Worked exercise: using LDA in Quantum ESPRESSO 7.5, determine the thickness of a film with (10-10) faces for which the band gap of Ca2HN (P-3m1) equals 0.69 eV to within 0.03 eV. It should be borne in mind that the atomic positions and cell shapes come from a prior relaxation with PBEsol. Runs are available at 6, 9, 12 and 15 Å only, so the answer must be sought among these settings.

We begin at 6 Å and obtain 1.92 eV.

The opening run, at an extreme setting, gave too high a value. That leaves settings on a single side. Next is 12 Å, with a result of 0.71 eV. The value is now close enough to 0.69 eV, and no further runs are needed.